A volume per atom of 14.92 Å³, within 0.03 Å³, is targeted for W2MoO9 (Cmmm) by varying the strain along [001] under uniaxial stress. All runs were made in the unnamed code with PBEsol. Apart from -1.5, 0, +1.5 and +3 %, no settings are accessible to the runs.

The initial run was done at +3 % and yields 15.33 Å³. The value so far is too high. Since stretching a crystal usually gives it more volume, the next run uses 0 %, which gives 14.94 Å³. That lies within the tolerance, and no further runs were needed.